Identification of a crystal with a given density from among crystals that contain nickel

From 8 crystals that contain nickel, a crystal is to be identified whose density is 9.82 g/cm³, within 0.20 g/cm³. The density is obtained one candidate at a time from PET-OMat-S calculations in UPET.

The following table gives the mean atomic mass of all candidates, as known beforehand.

```
candidate           mean atomic mass (u)
InNi3AgBi (P-6m2)                    101
VNi2RuSi8 (P4/mmm)                    41
Ti4CoNiCu2 (P4mm)                     55
CoNi3B2 (Fmm2)                        43
Ta4NiPt (I422)                       163
Fe3CoNi2 (C2/m)                       57
MnFe2Ni12Pt (R-3m)                    67
MgNi3O4 (Pm-3n)                       33
```

Among crystals that contain nickel, a higher mean atomic mass has in earlier results mostly gone with a higher density, and the search is guided accordingly.

1. For Ti4CoNiCu2, the first candidate, the calculation gives 6.52 g/cm³.
2. The value is too low. Taking InNi3AgBi next, whose mean atomic mass is 101 u and thus higher, gives 10.24 g/cm³.
3. The value is too high. Taking MnFe2Ni12Pt next, whose mean atomic mass is 67 u and thus lower, gives 9.71 g/cm³.

This crystal therefore satisfies the condition, and the search ends after three runs.